## InS (Pnnm) and the share of S replaced by Se needed for a target lattice parameter c

This search asks which share of S replaced by Se gives InS (Pnnm) a lattice parameter c of 4.0071 Å, to within 0.0100 Å. Each step is a PBEsol+D3 calculation in SIESTA. Only the settings 0, 12.5, 50, 75 and 100 % are available for calculation.

We start at 12.5 % and obtain 3.9787 Å.
That is too low, and one run does not show which way to go, so we try 0 %. It gives 3.9562 Å.
The last step went the wrong way, so we try 50 %, on the other side. It gives 4.0461 Å.
Between 12.5 % and 50 %, which are adjacent settings, the result passes through 4.0071 Å somewhere, but neither setting lands close enough. 12.5 % gets nearest, at 3.9787 Å. A straight-line estimate places the crossing at about 28 %.